This section determines, by calculation with PBE in VASP 6.6.1, the biaxial strain in the (001) plane that gives YFeCu (Imma) a density of 7.07 g/cm³ to within 0.01 g/cm³. At settings other than -2, -1, 0, +1 and +2 %, no runs could be done.

At 0 %, the first calculation yields 7.00 g/cm³.

The current result is too low, and stretching a crystal usually lowers its density. This fixes the side on which the next setting is chosen. At -1 % the calculation gives 7.07 g/cm³.

With 7.07 g/cm³ at -1 %, the target of 7.07 g/cm³ is met.